The task was to find the biaxial strain in the (100) plane that brought the volume per atom of GaFe2N3 (Imm2) to 10.158 Å³, within 0.020 Å³. Each run was a PBEsol calculation done in SIESTA 5.4.2. We restricted ourselves to -1.2, 0, +1.2 and +2.4 %, because no calculations could be carried out at any other setting.

The first run, at 0 %, gave 10.023 Å³.

We were too low at this stage. Since stretching a crystal usually gives it more volume, we moved to +1.2 %, on the side that should correct this. That run gave 10.158 Å³.

The value lay within the tolerance, and the search was complete after two runs.